Problem: at which biaxial strain in the (11-20) plane does the mean nearest-neighbour distance of Al3SbAs2 (P3m1) reach 2.448 Å, within 0.003 Å? We answer this with calculations using PBE in VASP 6.6.1. Only the settings -4.5, -3, -1.5 and 0 % are available for the calculations.

Start with a run at 0 %. This gives 2.515 Å. The value so far is too high. We know that stretching a crystal usually moves its atoms apart. This tells us which side to search. The next setting is -3 %, and it gives 2.469 Å.

A linear estimate from the last two runs gives about -4.4 %. The nearest setting we can use is -4.5 %. There the value is 2.450 Å. The value matches the target within the tolerance. The search is complete after three runs.